The volume per atom of TaAs (I4_1md) is to reach 17.942 Å³ within 0.080 Å³. The biaxial strain in the (110) plane needed is found by calculations with PBEsol in VASP. Calculations can be run at -3, -1.5, 0, +1.5 and +3 % and at no other settings.

The first run, at 0 %, gives 17.083 Å³.

The value so far is too low. Since stretching a crystal usually gives it more volume, the next setting is +3 %, which gives 17.909 Å³.

That matches 17.942 Å³ within tolerance, and the search stops here, after two runs.